**Finding the right biaxial strain in the (001) plane for a chosen density in Sc5GaN6 (C2/m)**

We look for the biaxial strain in the (001) plane that gives Sc5GaN6 (C2/m) a density of 4.51 g/cm³, within 0.01 g/cm³. Each run is an HSE06 calculation in VASP 6.6.1. Runs were possible at a fixed set of settings only. These were 0, +1, +2 and +3 %.

The first run is at +1 %. It gives 4.65 g/cm³. It is known that stretching a crystal usually lowers its density. With the value too high, the search turns to +3 %. The result there is 4.51 g/cm³. The target is reached, and the search ends after two runs.